## Finding the biaxial strain in the (010) plane that gives HfTiSi2O8 (Pmmm) the wanted band gap

To find the biaxial strain in the (010) plane that brings the band gap of HfTiSi2O8 (Pmmm) to 1.32 eV, within a tolerance of 0.01 eV, a sequence of PBEsol calculations was run with VASP. Because runs can be performed only at -4.5, -3, -1.5 and 0 %, the discussion that follows is confined to these settings.

The opening run is made at 0 % and returns 1.55 eV.

A value that is too high at the very end of the range leaves only the settings on one side to be tried, and the search accordingly moved to -3 %, where the result was 1.42 eV.

Drawing a straight line through the last two points suggests roughly -5.3 %, so the run is made at the nearest setting, -4.5 %, which yields 1.32 eV.

The result is therefore close enough to the target, and the search concluded after three runs.

The runs described above are collected in the following table in the order in which they were carried out.

```
strain (%)	band gap (eV)
0	1.55
-3	1.42
-4.5	1.32
```